Which of 13 crystals of space group Cm has a formation energy of -1.30 eV/atom, within 0.09 eV/atom? The formation energy is calculated with PBEsol in ABINIT 10.8.3, one candidate at a time.

Known values of mean atomic mass for all candidates:

| candidate | mean atomic mass (u) |
|---|---|
| AlGaInSb3 | 96.1 |
| GaAl3N4 | 25.8 |
| Al3Ga3Sb2As3P | 65.8 |
| TaNbCN | 75.0 |
| AlGaIn2AsP3 | 61.8 |
| Al3Ga2InP6 | 43.4 |
| Lu2AlGaO6 | 54.3 |
| Cd4Te3Se | 113.9 |
| TaVP2O10 | 32.4 |
| GaInAsN | 68.4 |
| GaInN2 | 53.1 |
| AlGa3O6 | 33.2 |
| MgZnSe2 | 61.9 |

For crystals of space group Cm, earlier results indicate that the formation energy is mostly higher where the mean atomic mass is higher. The choice of candidates follows this trend.

The first candidate is Cd4Te3Se, with a formation energy of -0.42 eV/atom.

Too high. Next is AlGaInSb3, whose mean atomic mass is lower at 96.1 u. Result: -0.10 eV/atom.

Against expectation, AlGaInSb3 moves the result away from the target. The mean atomic mass is therefore not the only factor, and further candidates follow. To bring the value down, MgZnSe2 is chosen for its lower mean atomic mass of 61.9 u. It yields -0.92 eV/atom.

The last two results, on a straight line, place the target near a mean atomic mass of 46.1 u. We take Al3Ga2InP6, the closest of the rest at 43.4 u, and obtain -0.44 eV/atom.

The result for Al3Ga2InP6 departs from the expected trend, which shows that the mean atomic mass is only a rough guide. The search proceeds. To bring the value down, GaAl3N4 is chosen for its lower mean atomic mass of 25.8 u. It yields -1.29 eV/atom.

The search ends with GaAl3N4, whose value of -1.29 eV/atom is within tolerance.